## Adjusting the pressure to reach a set density in Ga3Sb2As3N4 (P3m1)

The aim was to find the pressure for which Ga3Sb2As3N4 (P3m1) has a density of 5.865 g/cm³, to a tolerance of 0.020 g/cm³. Calculations were carried out with rVV10 in the unnamed code. Runs are available at 0, 1, 2 and 3 GPa and at no other settings.

At 0 GPa, the initial run gave a value of 5.572 g/cm³. The current result was too low, and given that pressure raises the density, the appropriate next setting was 2 GPa. This run returned 5.867 g/cm³. The result is within the tolerance, and no further runs were needed. In total the search took two runs. An interpolation between the runs indicates that 5.865 g/cm³ itself would be obtained at roughly 1.99 GPa.